A search over the strain along [111] under uniaxial stress for a wanted uniaxial stress of InN (zinc blende)

We look for the strain along [111] under uniaxial stress that brings the uniaxial stress of InN (zinc blende) to 3.96 GPa within 0.40 GPa, calculating with PBE in GPAW. Within this protocol, a run can be made at each of -2, -1, +1 and +2 %, and at no setting outside this list.

Starting at -1 %, the result is -1.92 GPa.

So far the result is too low. It is known that more stretching needs more tensile stress. The search therefore continues with +1 %, and the calculation returns 1.95 GPa.

Assuming a straight-line dependence through the last two runs, the target would be met at about +2.0 %. At +2 %, the nearest available setting, the result is 3.93 GPa.

That is within the tolerance, and no further run is needed.

All runs of this procedure are summarised in the following table, in chronological order.

```
strain (%)  uniaxial stress (GPa)
-1                          -1.92
1                            1.95
2                            3.93
```